Among 9 crystals of two elements, we seek one with a band gap of 3.621 eV (within 0.080 eV). Candidates are calculated singly, with PBE+U in Quantum ESPRESSO, until one meets this. The geometries were not relaxed with the method used here but beforehand with PBE.

The table below gives the mean atomic mass of each candidate, which is known in advance.

```
candidate,structure,mean atomic mass (u)
TiO2,Pnma,26.62
TiO2,P3_121,26.62
TiO2,P4_2/mnm,26.62
TiO2,C2/m,26.62
ZnO,rock salt,40.69
TiO2,I4_1/amd,26.62
TiO2,rutile,26.62
TiO2,fluorite,26.62
MgO,rock salt,20.15
```

Earlier results for crystals of two elements show that those with a higher mean atomic mass mostly have a smaller band gap. This guides the choice of the next candidate.

1. Starting with MgO, we obtain a band gap of 4.531 eV.
2. The result is above the target. We therefore move to a higher mean atomic mass and take TiO2 (P3_121) (26.62 u), which gives 3.655 eV.

This is the crystal that was sought, so the search stops after two runs.